## Solution: the strain along [001] under uniaxial stress needed for a given volume per atom of YNbO4 (C2/c)

At which strain along [001] under uniaxial stress does the volume per atom of YNbO4 (C2/c) reach 12.155 Å³, within 0.006 Å³? Calculations with PBEsol in the unnamed plane-wave code answer this. Keep in mind that the crystal can be computed at 0, +0.75, +1.5 and +2.25 % only.

At 0 %, the first calculation gives 12.080 Å³. It is known that stretching a crystal usually gives it more volume. Since the value so far is too low, this points the search toward +0.75 %, and that setting gives 12.117 Å³. From a straight line through the two latest points, the target should be near +1.52 %. At +1.5 %, the nearest possible setting, we get 12.155 Å³. The search is therefore complete after three runs, with the result within the tolerance.